We calculate the electron affinity of 8 films that contain sulfur one by one with WC in SIESTA until one reaches 1.59 eV within 0.10 eV. We relax the crystal structures with PBE before these calculations.

The table shows the band gap of every candidate, taken from earlier calculations.

| candidate | crystal structure | film | band gap (eV) |
|---|---|---|---|
| PdSeS(100) | Pca2_1 | 11.7 Å | 0.451 |
| InCuSeS(11-20) | P3m1 | 6.0 Å | 0.483 |
| BaPbSeS(11-20) | R3m | 4.5 Å | 2.486 |
| Sn2Pb3SeS4(11-20) | R3m | 4.2 Å | 1.457 |
| HfReTe2S2(110) | Imm2 | 5.3 Å | 0.460 |
| CaBe2CS(11-20) | P3m1 | 5.1 Å | 1.184 |
| HfSnS4(110) | I4_1/a | 8.8 Å | 0.909 |
| MgCd4TeS4(100) | I-4m2 | 8.6 Å | 1.264 |

The choice follows a trend from earlier results for films that contain sulfur: where the band gap is larger, the electron affinity is mostly smaller.

1. The search begins with MgCd4TeS4(100). Its electron affinity is 3.94 eV.
2. We are above the target and move to a larger band gap: BaPbSeS(11-20), at 2.486 eV, yields 1.62 eV.

The result identifies this crystal as the one sought, which completes the search.